## Search for a target bulk modulus among crystals of two elements

Which of 8 crystals of two elements has a bulk modulus of 59.41 GPa, within 7.00 GPa? Candidates are calculated one at a time with HSE06 in the unnamed code. From earlier calculations, the volume per atom of each candidate is known. The values are given in the following table.

```
candidate  structure  volume per atom (Å³)
Y2C             R-3m                 23.06
Au3N       ReO3 type                 19.60
Ta3Pt          Pm-3n                 17.20
ZrSn2           Cmcm                 22.83
BaO        NiAs type                 20.42
VN           WC type                  8.28
PbS        rock salt                 26.58
Al2Ru           Fddd                 13.63
```

Earlier results for crystals of two elements show that those with a larger volume per atom mostly have a lower bulk modulus. This was used to guide the choice. The first candidate is Au3N, with a bulk modulus of 108.01 GPa. The result is too high, so a crystal with a larger volume per atom is chosen next: ZrSn2, with 22.83 Å³. It gives 92.35 GPa. Too high a value calls for a larger volume per atom. The next candidate, Y2C with 23.06 Å³, gives 69.06 GPa. The value exceeds the target. Next is PbS, whose volume per atom is larger, at 26.58 Å³. The result is 57.28 GPa. The search ends here, as this crystal fits the target. In total, four runs were made.